At which biaxial strain in the (001) plane does the elastic constant C44 of ScAlN2 (P-4m2) reach 74.54 GPa, within 0.70 GPa? We answer this with calculations using PBEsol in Quantum ESPRESSO. Runs can be done at -1, 0, +1 and +2 %, and at no other setting.

The first setting tried is +2 %, which gives 78.84 GPa. The result of the first run, made at the edge of the range of settings, was above the target. This leaves settings on one side only. Of these, +1 % is run next, with the result 74.94 GPa. This meets the target: at +1 %, the result is 74.94 GPa.